Our aim is a crystal with a lattice parameter a of 5.62 Å, within 0.06 Å, among 10 crystals with the rock-salt structure. We calculate candidates one after the other with PET-OMat-S+D3(BJ) in UPET. Below, we list the mean atomic mass of each candidate, available before the search.

| candidate | mean atomic mass (u) |
|---|---|
| NaBr | 51.45 |
| SrSe | 83.30 |
| CaS | 36.07 |
| KH | 20.05 |
| CsF | 75.95 |
| CaO | 28.04 |
| MgO | 20.15 |
| CdS | 72.23 |
| CaSe | 59.52 |
| BaTe | 132.47 |

The choice follows a trend from earlier results for crystals with the rock-salt structure: where the mean atomic mass is higher, the lattice parameter a is mostly larger.

1. The first candidate is MgO, and its lattice parameter a comes out at 4.21 Å.
2. To bring the value up, we take SrSe, a crystal with a higher mean atomic mass of 83.30 u. The result is 6.22 Å.
3. By linear estimate from the last two results, the target lies near a mean atomic mass of 64.45 u. The closest remaining candidate, CaSe at 59.52 u, gives 5.87 Å.
4. A linear estimate from the last two results suggests a mean atomic mass of roughly 42.53 u. The closest remaining candidate is CaS, with 36.07 u, whose calculation yielded 5.64 Å.

This crystal meets the criterion, and the search closes.